### Selection of a crystal with a given longitudinal speed of sound from crystals of space group Pm

Among 14 crystals of space group Pm, one with a longitudinal speed of sound of 3.64 km/s ± 0.10 km/s is to be found. MACE-MPA-0 calculations in MACE are made for one candidate at a time.

The mean atomic mass is already known for each candidate and is listed below.

```
candidate      mean atomic mass (u)
TaNbMo2As8                       89
CoNi2IrGe4                       82
AlNiCu2Ag                        64
Ni2PdPtSi2Ge2                    78
Nb3Pd4WSi4                       83
Ti2Nb2CN                         51
GaIn2Sb3                        111
CoPd2PtSi4                       72
NiCu4AgSn2                       82
YScAl2N4                         30
Si4Ge3Pb4C5                      76
TiInH2O4                         29
Al2GaIn2As2P3                    60
MgCdO2                           42
```

Earlier results for crystals of space group Pm show that those with a higher mean atomic mass mostly have a lower longitudinal speed of sound. This was used to guide the choice of candidates.

First, AlNiCu2Ag is tried, giving 4.70 km/s.

Too high a value is found, so the search moves to a higher mean atomic mass. For Nb3Pd4WSi4, with 83 u, 5.86 km/s is obtained.

The result for Nb3Pd4WSi4 moved away from the target, against the rule of thumb, so the mean atomic mass is not all that counts. The search is continued. With the result above the target, GaIn2Sb3 is calculated next, as its mean atomic mass of 111 u is higher. This yields 3.59 km/s.

With this, the sought crystal is found, and no further candidates were calculated.